For KSnI3 (cubic perovskite), we look for the pressure that gives a volume per atom of 40.2 Å³, accepting a deviation of 0.6 Å³. The runs are done with UPET at the PET-MAD-S 1.6 level. For this question, only the settings 0, 2, 4, 6 and 8 GPa are open to us in the runs.

We start at 0 GPa and obtain 47.4 Å³.

Known from physics: pressure lowers the volume per atom. With the current value too high, the search moves to 2 GPa and obtains 42.8 Å³.

A straight line through the two latest points gives about 3.1 GPa. We run the nearest available setting, 4 GPa, and get 40.0 Å³.

The result is within the tolerance, which completes the search. In total we made three runs.